# Finding the biaxial strain in the (0001) plane at which Ga3InS4 (P3m1) reaches a target mean nearest-neighbour distance

We seek the biaxial strain in the (0001) plane at which the mean nearest-neighbour distance of Ga3InS4 (P3m1) reaches 2.3966 Å within 0.0020 Å, using calculations with r2SCAN+D3(BJ) in VASP 6.6.1. Runs exist for -1, 0, +1 and +2 % and for no other setting.

At 0 %, the first run yields 2.3775 Å. As stretching a crystal usually moves its atoms apart and the result so far is too low, the search moves to +1 %, giving 2.3876 Å.

From a straight line through the last two results, the target lies at about +1.9 %. We run at +2 %, the nearest setting available, and obtain 2.3979 Å. The result matches the target of 2.3966 Å within tolerance, and no further runs are needed.

For reference, the complete sequence of runs is tabulated below.

| strain (%) | mean nearest-neighbour distance (Å) |
|---|---|
| 0 | 2.3775 |
| 1 | 2.3876 |
| 2 | 2.3979 |